We want the uniaxial stress of Y2Te2O (P-6m2) to come to 1.4 GPa, within 0.3 GPa, by changing the strain along [0001] under uniaxial stress. Calculations with SevenNet-0+D3(BJ) in SevenNet show when it does. Keep in mind that runs can be done at -2, -1, +1 and +2 % and nowhere in between.

Start with -2 %: the result is -2.8 GPa. So far the result is too low. We know that more stretching needs more tensile stress, so we move to -1 % and get -1.4 GPa. Draw a straight line through the last two results: it hits the target near +1.0 %. The nearest setting we can use is +1 %, and it gives 1.3 GPa. The result is within the tolerance, so no more runs are needed. The search took three runs.

The following table summarises each run in the order of calculation.

| strain (%) | uniaxial stress (GPa) |
|---|---|
| -2 | -2.8 |
| -1 | -1.4 |
| 1 | 1.3 |